For Si2Ge (Imm2), the pressure is sought at which the mean nearest-neighbour distance equals 2.346 Å to within 0.001 Å. The mean nearest-neighbour distance is calculated with LDA using CP2K. Only the settings 0, 0.5, 1 and 2 GPa were available for the calculations.

Starting at 0.5 GPa, the calculation yielded 2.341 Å.

The present result is too low, and because pressure usually brings the atoms closer together, the appropriate side of the range is clear. The next run, at 0 GPa, returned 2.346 Å. The target is thus met within the tolerance, and the search concludes.